Required biaxial strain in the (0001) plane for a given minimum direct gap of WMoTe3Se (P3m1)

Goal: find the biaxial strain in the (0001) plane that brings the minimum direct gap of WMoTe3Se (P3m1) to 0.763 eV within 0.010 eV, using PBE calculations in GPAW 26.7.0. I did not relax the structures in this step. They had been relaxed with rev-vdW-DF2 beforehand. I can run the calculation at -2.4, -1.6, -0.8 and 0 % and at no other setting.

The first run, at 0 %, gives 0.688 eV.
I began at one end of the available settings. The value was too low, so the only settings left to try were on one side, and I continued with -0.8 %. It gave 0.763 eV.
This is close enough to the target of 0.763 eV, and the search ends after two runs.